The question here is at which biaxial strain in the (11-20) plane the maximum atomic spin moment of MnNiP (P-62m) reaches 2.217 μB, within 0.006 μB. It is answered with PBEsol calculations in Quantum ESPRESSO. Calculations for this entry are available only at -1.6, -0.8, 0, +0.8 and +1.6 %.

The opening run is made at -1.6 % and comes out at 2.147 μB. The opening run sat at the end of the available range and fell short of the target. Only one direction is left to try, so 0 % follows, with a result of 2.182 μB. Taking a straight line through the previous two runs, the target falls at about +1.60 %, and the closest setting that can be used, +1.6 %, produces 2.262 μB. A straight line through the last two runs reaches the target at about +0.70 %. The nearest available setting is +0.8 %, which gives 2.219 μB. The value is close enough to the target of 2.217 μB, which ends the search after four runs.